To find out which biaxial strain in the (001) plane brought the band gap of CsTlCl3 (Fm-3m) to 1.92 eV (within 0.02 eV), I did a series of calculations in GPAW with PBE0@PBE. The crystal structures had been relaxed with r2SCAN before these calculations. The calculations could only be run at -3, -2, -1 and 0 %.

The starting point was 0 %, and the run there gave 2.32 eV.

The result from the first run, made at an end setting, was too high. Because no setting existed past that end, the search could only continue in one direction, and -2 % gave 2.07 eV.

A linear estimate from the previous two points gave about -3.2 %. I ran the nearest available setting, -3 %, which gave 1.93 eV.

With that run inside the tolerance, the search was complete after three runs.

Here are all the runs described above, in the order I ran them:

```
strain (%)  band gap (eV)
0                    2.32
-2                   2.07
-3                   1.93
```